Matching the phonon-limited hole mobility at 300 K in the strained plane of AlB2PN2 (I-4m2) to a goal through the biaxial strain in the (001) plane

We want to find the biaxial strain in the (001) plane at which AlB2PN2 (I-4m2) has a phonon-limited hole mobility at 300 K in the strained plane of 109 cm²/(V s), give or take 8 cm²/(V s). To find it, we run PBEsol calculations in Quantum ESPRESSO 7.5. Mobilities combine HSE06 bands (VASP) with GGA electron–phonon couplings (Quantum ESPRESSO). The available settings are limited to -2.4, -1.2, 0, +1.2 and +2.4 %.

Starting at -2.4 %, the result is 259 cm²/(V s). The first run already used a setting at one end of the range, and its result came out too high. That leaves only the settings on one side, so the next run uses -1.2 %, which gives 252 cm²/(V s). The last step went the right way but not far enough, so we go on to +1.2 %. It gives 170 cm²/(V s). A straight line through the last two runs reaches the target at about +3.0 %. The nearest setting available is +2.4 %, which gives 108 cm²/(V s). This is close enough to the target, and no further runs are needed.